What thickness of a hydrogen-capped film with (111) faces gives C (diamond) the band gap we want?

We want the thickness of a hydrogen-capped film with (111) faces at which C (diamond) has a band gap of 3.246 eV, to within 0.020 eV, and we find it with HSE06@PBE calculations in GPAW. These calculations start from structures that had already been relaxed with another method, PBE. Only 6.2, 10.3, 14.4 and 18.6 Å are available as settings for the runs.

The search opens at 10.3 Å, with a result of 3.457 eV. That is too high, and a single run does not show which way to go, so the next run is at 14.4 Å. It gives 3.316 eV. The value is heading toward the target but falls short, so we push on to 18.6 Å, which gives 3.257 eV. That is within the tolerance, so the search ends here after three runs.